## Finding the biaxial strain in the (100) plane that gives SnO2 (rutile) a target band gap

The goal is the biaxial strain in the (100) plane that brings the band gap of SnO2 (rutile) to 2.82 eV, within 0.02 eV. We calculate with HSE06 in the unnamed plane-wave code. Runs exist only at the following settings: 0, +1, +2 and +3 %.

Starting at 0 %, the calculation gives 2.93 eV. A value that is too high at the outermost setting leaves only one direction open. The search therefore tries +2 % next and obtains 2.68 eV. Drawing a straight line through the last two results, we expect the target at about +0.9 %. The run at +1 %, the nearest option, yields 2.81 eV. The result is close enough to the target, and no further run is needed.

All runs mentioned above appear in the table below, from first to last.

```
strain (%)  band gap (eV)
0                    2.93
2                    2.68
1                    2.81
```